We look for a crystal among 9 films that contain nitrogen with an electron affinity of 3.6 eV. A result within 0.1 eV counts. Each candidate is calculated on its own with revPBE in GPAW. Before these calculations, the structures had been relaxed with a different method, PBE.

For each candidate, the band gap is already known from earlier calculations. The table shows these values.

| candidate | crystal structure | film | band gap (eV) |
|---|---|---|---|
| MgSiN2(100) | Pna2_1 | 13.3 Å | 2.3 |
| Si3N4(0001) | P6_3/m | 5.9 Å | 2.3 |
| AlGaAsN(11-20) | R3m | 3.5 Å | 2.2 |
| Ga4AsP2N(100) | – | 8 Å, N at the surface | 1.4 |
| BN(11-20) | wurtzite | 3.8 Å | 2.2 |
| GaInAsN(11-20) | P3m1 | 7.4 Å | 0.3 |
| ZnGeN2(100) | Pna2_1 | 8.3 Å | 1.1 |
| AlGa2P2N(100) | Imm2 | 7.3 Å | 0.5 |
| AlGa2N3(010) | Imm2 | 19.1 Å | 2.1 |

The choice was guided by earlier results for films that contain nitrogen. In that group, those with a larger band gap mostly have a smaller electron affinity.

The search begins with Ga4AsP2N(100). Its electron affinity is 3.9 eV. That value is too high. We move to a larger band gap and take AlGa2N3(010), whose band gap is 2.1 eV. The result is 3.6 eV. That matches the target of 3.6 eV within the tolerance. The search ends with this crystal.